We have 12 crystals of the CdI2 type. We want one whose minimum optical phonon frequency is 215.0 cm⁻¹, give or take 6.0 cm⁻¹. Candidates are calculated one by one with r2SCAN in VASP 6.6.1.

The table shows the mean nearest-neighbour distance for every candidate, taken from earlier calculations.

| candidate | mean nearest-neighbour distance (Å) |
|---|---|
| BaGe2 | 2.849 |
| Nb2N | 2.170 |
| Co2Rh | 2.508 |
| Cr2C | 1.951 |
| V2N | 1.995 |
| BaPb2 | 3.249 |
| Mo2C | 2.114 |
| Al2In | 2.883 |
| BaSi2 | 2.731 |
| Al2Cd | 2.850 |
| MgAl2 | 2.861 |
| BaSn2 | 3.140 |

For crystals of the CdI2 type, earlier results link mean nearest-neighbour distance and minimum optical phonon frequency. Where the mean nearest-neighbour distance is larger, the minimum optical phonon frequency is mostly lower. That steers the search.

1. We begin with Cr2C. It gives 261.6 cm⁻¹.
2. The result is above the target. We move to Mo2C, with a larger mean nearest-neighbour distance of 2.114 Å. Its result is 191.9 cm⁻¹.
3. The last two results, joined by a straight line, point to a mean nearest-neighbour distance of roughly 2.060 Å. Next: V2N (1.995 Å), result 214.4 cm⁻¹.

That matches 215.0 cm⁻¹. The search ends after three runs.